# Finding the biaxial strain in the (001) plane that gives W3Mo5 (C2) the wanted strain normal to the plane

This search concerns W3Mo5 (C2). We want the biaxial strain in the (001) plane at which its strain normal to the plane is -1.9 %, within 0.2 %. All runs use r2SCAN in VASP. Pick the setting from this list: -2.4, -1.2, +1.2 and +2.4 %. Other values cannot be run.

First we calculate at -1.2 %. This gives 1.0 %. With +1.2 % we get -1.1 %. We chose this setting because the last value was too high and a crystal that is stretched in a plane usually gets thinner across it. A linear estimate from the last two runs gives about +2.1 %. The nearest setting available is +2.4 %. There we get -2.0 %. We are close enough to -1.9 % now, so we stop. In total we made three runs.